Finding the strain along [110] under uniaxial stress at which the uniaxial stress of K2MnF4 (I4/mmm) is -0.327 GPa, within 0.060 GPa, took several PBEsol calculations in GPAW, which I describe below. I should add that I can only run the calculations at -1.5, -0.75, +0.75 and +1.5 % and at nothing in between.

The first setting was +0.75 %, with a result of 0.318 GPa. Since the value was too high and more stretching needs more tensile stress, the sensible next step was -1.5 %. It gave -0.655 GPa. Drawing a straight line through the last two results puts the target at roughly -0.74 %. The closest setting I could use was -0.75 %, and there the result was -0.324 GPa. Since this lies within the tolerance, the search was complete after three runs.